Problem: 11 crystals of space group R3m are candidates for a band gap of 2.169 eV, within 0.100 eV. We calculate them one by one with HSE06@PBE in GPAW. Before these calculations, the crystal structures were relaxed with PBEsol. For each candidate, the mean atomic mass is given:

```
candidate,mean atomic mass (u)
CaZnO2,34.4
Hf3GeO8,61.3
RbLiTaNbO6,46.2
Ge2SiN4,32.8
MgAlIn3CdO8,45.4
MgCdSe2,73.7
LiNbO3,29.6
Al3GaSb3As,73.9
GaIn3P4,67.3
MgGaInO4,39.0
MgAlGa3CdO8,35.8
```

Use the trend found earlier for crystals of space group R3m: a higher mean atomic mass mostly means a smaller band gap. First, MgAlGa3CdO8. Its band gap comes out as 4.152 eV. To bring the value down, we choose a higher mean atomic mass. Hf3GeO8 has 61.3 u and gives 6.087 eV. Hf3GeO8 goes the wrong way, contrary to the rule of thumb. So mean atomic mass is not the whole story. We go on. Since the value is too high, Al3GaSb3As follows, its mean atomic mass being higher at 73.9 u. It yields 0.939 eV. A straight line through the last two results puts the target at a mean atomic mass of about 70.9 u. Of the crystals left, MgCdSe2 comes nearest (73.7 u), and it gives 2.192 eV. This crystal meets the tolerance and ends the search.